Finding the pressure at which Na2LiAg2F5 (Imm2) reaches a given minimum direct gap

Consider Na2LiAg2F5 (Imm2). Calculations with HSE06@PBE in GPAW are used to find the pressure at which its minimum direct gap equals 3.27 eV, to within 0.01 eV. Before these calculations, the structures were relaxed with PBE, a different method. We are restricted to the settings 0, 3, 6 and 12 GPa, and no other runs can be performed.

A first calculation at 12 GPa yields 3.39 eV.

The first run sat at the very edge of the available settings, and its value came out too high. That leaves only one direction in which to move, so the next run uses 3 GPa. The result is 3.29 eV.

A linear estimate from the last two points puts the target at roughly 1.2 GPa, so the next run is at 0 GPa, the nearest setting we can use. It yields 3.27 eV.

Since this is close enough to the target of 3.27 eV, no further runs are needed.